## Selecting from crystals of the Cu3Au type by their Fermi velocity

Using vdW-DF-cx in SIESTA 5.4.2, we calculate the Fermi velocity of 14 crystals of the Cu3Au type one at a time until one comes to 6.228 ×10⁵ m/s, within 0.200 ×10⁵ m/s. For each candidate, the volume per atom is available from previous calculations and is listed below.

```
candidate,volume per atom (Å³)
NbIr3,14.7
ScGa3,17.1
ScAl3,17.2
YIn3,24.1
CoPt3,14.2
Fe3Pt,12.4
TaIr3,14.8
FeNi3,10.7
ScIn3,22.5
TaRh3,14.4
YPt3,16.9
Ni3Pt,11.8
HfIr3,15.2
InAg3,18.2
```

Previous results for crystals of the Cu3Au type point to a simple trend, in which those with a larger volume per atom mostly also have a higher Fermi velocity. The choice of candidates follows this trend.

FeNi3 goes first, with a Fermi velocity of 2.965 ×10⁵ m/s. Too low, so we move to a larger volume per atom and try TaIr3 (14.8 Å³). Its result is 6.175 ×10⁵ m/s. This is the crystal we were looking for, and the search ends here.